At which biaxial strain in the (11-20) plane does the in-plane stress of Ta3SnS6 (P6_3/mcm) come to 1.431 GPa, within 0.300 GPa? I settle this with PBEsol calculations in VASP. The protocol allows runs at -2, -1, +1 and +2 % and at no other settings.

At +2 %, the first calculation yields 2.860 GPa.

The result so far is too high. Since more stretching needs more tensile stress, I move to +1 %, which gives 1.498 GPa. That meets the target of 1.431 GPa within the tolerance, and the search ends after two runs.